We want to find the biaxial strain in the (001) plane at which HfO2 (P4_2/nmc) has a density of 10.118 g/cm³, give or take 0.020 g/cm³. To get there, we run PBE in Quantum ESPRESSO 7.5. Keep in mind that the choices are -1, 0, +1 and +2 %. We can't do a run at any other setting.

The first run, at -1 %, gives 10.440 g/cm³.

We know that stretching a crystal usually lowers its density. With the current value too high, the sensible next step is +1 %, and that gives 10.113 g/cm³.

That lands inside the tolerance around the target of 10.118 g/cm³, so we stop.